I want the share of Nb replaced by Ta at which the formation energy of Nb3WO8 (C2/m) reaches -2.4242 eV/atom, within 0.0020 eV/atom. I calculate it with PBEsol in the unnamed plane-wave code. The available settings are 0, 33.3, 66.7 and 100 %, and nothing in between.

I begin with 33.3 % and get -2.4379 eV/atom.

The value is too low, and one run gives no direction. Second run at 0 %: -2.4247 eV/atom.

That is within the tolerance, so I stop here.